We want to find, among 11 crystals that contain zinc, one with a band gap of 4.9 eV, give or take 0.1 eV. I calculate the band gap with PBE0@PBE in GPAW 26.7.0 for one candidate after the other. The crystal structures were relaxed beforehand with a different method, PBE. For every candidate the mean atomic mass is already available, as shown in the following table.

| candidate | structure | mean atomic mass (u) |
|---|---|---|
| Zn3CdSe2S2 | P3m1 | 66 |
| SrZnPF | P4/nmm | 51 |
| Sr2ZnS3 | Pnma | 56 |
| CdZnS2 | R3m | 60 |
| K4ZnAsP | R3m | 47 |
| ZnSnO3 | Ibam | 46 |
| ZnCd3HgTe5 | R3m | 124 |
| MgZnSeS | R3m | 50 |
| ZnCd2Te2S | Cm | 96 |
| MgZnCd2Se2S2 | Fmm2 | 67 |
| MgZnO2 | R-3m | 30 |

Earlier results for crystals that contain zinc show that those with a higher mean atomic mass mostly have a smaller band gap, so I used that to guide the choice.

I started with ZnCd3HgTe5, which gave 1.5 eV. Since the result is below the target, I moved to a lower mean atomic mass and took MgZnO2 (30 u), which gave 4.9 eV. That matches the target of 4.9 eV within the tolerance, so this is the crystal I was looking for. It took two runs to find it.